Which of 12 crystals of three elements has a minimum direct gap of 1.40 eV, within 0.06 eV? We calculate minimum direct gap for one candidate at a time, at the LAK level with VASP. All structures had previously been relaxed at the rev-vdW-DF2 level. Below, the candidates are listed with their known mean atomic mass.

| candidate | structure | mean atomic mass (u) |
|---|---|---|
| WMo3Se8 | P-6m2 | 92.0 |
| CdSn3O4 | Cm | 66.6 |
| Sc2Ge2Te5 | P-3m1 | 97.0 |
| ZnPbO2 | P4/nmm | 76.1 |
| MgSn2O3 | P4/nmm | 51.6 |
| ZnPtO2 | P4/nmm | 73.1 |
| SnPbO2 | P4/nmm | 89.5 |
| ZnGeO2 | P4mm | 42.5 |
| ZrSn2Se6 | C2/m | 89.2 |
| AlBN2 | Pmm2 | 16.5 |
| ZrSnS4 | C2/m | 56.4 |
| WSnS4 | P-6m2 | 71.8 |

The choice of candidates relies on a trend from earlier results for crystals of three elements: a higher mean atomic mass mostly goes with a smaller minimum direct gap. First in line is ZnGeO2, with a minimum direct gap of 2.51 eV. A higher mean atomic mass is needed, and WSnS4 (71.8 u) is calculated next, returning 1.36 eV. This identifies the crystal sought, which concludes the search.